Screening crystals of space group R-3c by volume per atom

This search goes through 13 crystals of space group R-3c to find one whose volume per atom is 15.8 Å³, within 0.2 Å³. Candidates are run one at a time with PBE+U in VASP 6.6.1.

We already have the mean atomic mass for all candidates, as listed here.

```
candidate  mean atomic mass (u)
Ba3InFeO6                  61.7
Sr3Ni2O6                   43.3
Mn2Pb3O6                   75.2
Ca3Ni2O6                   30.3
Ba3MnPdO6                  60.8
Ba3NaVO6                   52.9
Ba3FeNiO6                  56.6
Ca3CrInO6                  34.8
Ba3GdRhO6                  69.8
Sr3FeRuO6                  46.9
Cd3CoNiO6                  50.1
Mg3Ni2O6                   26.0
BaSr3VO6                   49.7
```

The search is guided by a trend seen in earlier results for crystals of space group R-3c. Those with a higher mean atomic mass mostly also have a larger volume per atom. First up is Ca3Ni2O6, with a result of 11.5 Å³. That is too low, so the next candidate has a higher mean atomic mass: Ba3MnPdO6, with 60.8 u. It gives 15.9 Å³. This is the crystal the search was looking for.